Finding the strain along [1-100] under uniaxial stress at which Hf2Ta3C5 (R-3m) reaches a target transverse strain

For Hf2Ta3C5 (R-3m), I determine with PET-OMat-S calculations in UPET the strain along [1-100] under uniaxial stress at which the transverse strain comes to 0.11 % within 0.02 %. I could only run calculations at -1, -0.5, +0.5 and +1 %, so the answer is restricted to these settings.

I begin at -1 %, where I find 0.25 %.

At this point my result was too high. It is known that a crystal that is stretched in one direction usually shrinks across it, so the next setting I chose was +0.5 %, and it yielded -0.12 %.

A linear estimate from the last two points gives about -0.43 %. I therefore run at -0.5 %, the nearest available setting, and get 0.12 %.

This is close enough to 0.11 % to meet the tolerance, and I stopped there.